Question: at which share of Y replaced by La does the bulk modulus of YAs (rock salt) reach 73.01 GPa, within 0.60 GPa? Calculations with PBEsol in VASP 6.6.1 are used to answer it. Only the following settings can be checked: 0, 25, 75 and 100 %.

Run 1 was made at 100 % and gave 71.17 GPa.

The first run used the setting at one end of the range, and its value came out too low. Only settings on one side remain, so 25 % is next. It gives 78.65 GPa.

From the last two points, a linear estimate places the target at about 82 %. The run at 75 %, the closest setting, returns 73.00 GPa.

Since this is within tolerance, the search ends after three runs.